Calculations with PET-MAD-S 1.6 in UPET are used to determine the biaxial strain in the (0001) plane at which the strain normal to the plane of GaN (wurtzite) equals 1.0 %, within a tolerance of 0.1 %. The setup permits calculations at -2, -1, +1 and +2 %, and no other values can be chosen.

A first calculation is made at −1 %. The result is 0.5 %.
Because the current value is too low and a crystal that is stretched in a plane usually gets thinner across it, the setting is moved accordingly. The run at −2 % gives 1.0 %.
Since this is within the tolerance, the search is complete.